We sought the strain along [010] under uniaxial stress at which the uniaxial stress of NbMnB4 (Pmmm) reaches 4.364 GPa, within 0.800 GPa, using MACE-MPA-0 calculations in MACE 0.3.16. The accessible settings are restricted to -3, -1.5, +1.5 and +3 %.

At −1.5 %, the first calculation gave −3.567 GPa. So far the result is too low. It is known that more stretching needs more tensile stress. The search therefore moves to +3 %. There the value is 8.050 GPa. A straight line through the last two runs reaches the target at about +1.6 %. The nearest available setting is +1.5 %, which gave 3.870 GPa. This meets the tolerance. In total, the search required three runs.